At which pressure does the band gap of Al6Sb2As3P (P3m1) reach 0.514 eV, within 0.005 eV? We answer this with PBE calculations in VASP 6.6.1. The choice of setting is limited to 0, 2, 4 and 6 GPa.

We start at 0 GPa. The result is 0.365 eV. The search started at an end of the range. That result is too low. The remaining settings all lie on one side. We run 2 GPa next and obtain 0.443 eV. A straight line through the last two runs reaches the target at about 3.8 GPa. The nearest available setting is 4 GPa. It gives 0.505 eV. That moved toward the target but fell short. At 6 GPa, further on, the result is 0.517 eV. The target is met within the tolerance, and the search is complete. An interpolation between runs puts the exact value of 0.514 eV at about 5.50 GPa.